Target: an effective hole mass of 2.167 mₑ, within 0.010 mₑ. The candidates are 11 crystals of space group R3m. We run LDA calculations in CP2K, one crystal after another. The geometries come from an earlier relaxation with PBEsol.

For each candidate, the band gap is known from earlier calculations. The table lists these values.

| candidate | band gap (eV) |
|---|---|
| Al3In2P5 | 1.03 |
| Al4AsP3 | 1.26 |
| Al3In2As5 | 0.58 |
| CuSbS2 | 0.63 |
| K2BrClO6 | 4.20 |
| MgZnSe2 | 1.40 |
| MgZn3HgS5 | 0.78 |
| Al2GaB2P5 | 0.62 |
| Al3Ga2As3P2 | 1.09 |
| Zn3Cd2Te4Se | 0.47 |
| Al3In2N5 | 1.06 |

We pick candidates using earlier results for crystals of space group R3m. In that group, band gaps and effective hole masses mostly rise together. The search begins with MgZnSe2, which gives 0.270 mₑ. The value falls short. K2BrClO6 has a larger band gap, namely 4.20 eV. We calculate it and get 2.169 mₑ. This crystal matches the target within the tolerance. The search is done.